The target is a density of 3.467 g/cm³, with a tolerance of 0.200 g/cm³, among 12 crystals of space group Cm. Each candidate is calculated separately with r2SCAN in GPAW. Every candidate has a known mean atomic mass, shown in the following table.

```
candidate    mean atomic mass (u)
ScAl2B5N8                      17
TaNbP2                         84
Hg5SeS4                       121
Ge2BiSb3Te8                   124
Si5SnC6                        28
AlInO3                         38
Si5PbC6                        35
AlGa4As5                       68
GeSn                           96
TiWN                           82
Al2GaAs3                       58
Si3Ge4Pb                       73
```

Among crystals of space group Cm, a higher mean atomic mass has mostly gone with a higher density in earlier results, so the next candidate is chosen accordingly.

1. The first candidate is Al2GaAs3, with a density of 4.206 g/cm³.
2. Too high. The next candidate is AlInO3, whose mean atomic mass is lower at 38 u, and it gives 5.533 g/cm³.
3. The value for AlInO3 went away from the target despite its mean atomic mass, so that property alone does not settle it. The search goes on from here. To bring the value down, the next candidate has a lower mean atomic mass: Si5SnC6 (28 u). The result is 4.076 g/cm³.
4. Drawing a straight line through the last two results gives a mean atomic mass of roughly 24 u. The closest remaining match is ScAl2B5N8 at 17 u, with a result of 3.485 g/cm³.

This is close enough to 3.467 g/cm³, and the search ends here after four runs.